We are looking for a crystal with a volume per atom of 8.991 Å³, give or take 0.600 Å³, among 11 crystals that contain aluminium. Each candidate is calculated in turn with PET-OMAD-S, using UPET.

Known values of mean atomic mass for all candidates:

\begin{tabular}{lrr}
\hline
candidate & structure & mean atomic mass (u) \\
\hline
AlGaO3 & R-3 & 28.94 \\
AlGa5N6 & P3m1 & 38.30 \\
AlGaIn2As4 & R3m & 78.25 \\
AlGaIn2Sn8P4 & P-6m2 & 87.50 \\
AlGa2In3N6 & Amm2 & 49.58 \\
Ta2NbAl2W3 & C2 & 132.54 \\
La3YAl8 & P-4m2 & 60.12 \\
TiAlRuW & F-43m & 89.94 \\
AlIn3SbAsP2 & Cm & 78.76 \\
Zr2AlWN4 & Cm & 56.16 \\
Al4Ga3In3Sb10 & Pm & 93.96 \\
\hline
\end{tabular}

Earlier results for crystals that contain aluminium show that those with a higher mean atomic mass mostly have a larger volume per atom, which guides the choice here.

The calculation for La3YAl8, the first candidate, gives 21.101 Å³. Too high. Moving to a lower mean atomic mass, we try AlGaO3 (28.94 u), which gives 9.136 Å³. That is the one. Two runs in all.